# Biaxial strain in the (100) plane required for a target volume per atom in Ga2In4AsP5 (Pm)

For Ga2In4AsP5 (Pm), the biaxial strain in the (100) plane that gives a volume per atom of 24.45 Å³ within 0.05 Å³ is determined with PBE, using VASP. Only the settings -2, -1, 0, +1 and +2 % are available for runs.

The initial calculation is performed at -1 % and yields 24.69 Å³. The value obtained so far is too high. Since stretching a crystal usually gives it more volume, -2 % was run next, and 24.43 Å³ was obtained. The tolerance is met, and the search is concluded after two runs. Interpolated between the calculated points, the setting for exactly 24.45 Å³ is about -1.92 %.